# Finding the strain along [0001] under uniaxial stress that gives ZrCdSeC (P3m1) a chosen uniaxial stress

For ZrCdSeC (P3m1) I look for the strain along [0001] under uniaxial stress at which the uniaxial stress comes to -1.315 GPa, within 0.100 GPa, using r2SCAN calculations in the unnamed code. Runs are possible at -2, -1, +1 and +2 %, and at no other settings.

At +2 % I obtain 1.037 GPa. The value so far is too high. Since more stretching needs more tensile stress, I move to -1 %, which gives -0.641 GPa.

The linear estimate from the last two runs is about -2.2 %. The nearest setting I can use is -2 %, and there I obtain -1.345 GPa. This is near enough to -1.315 GPa, and the search is finished.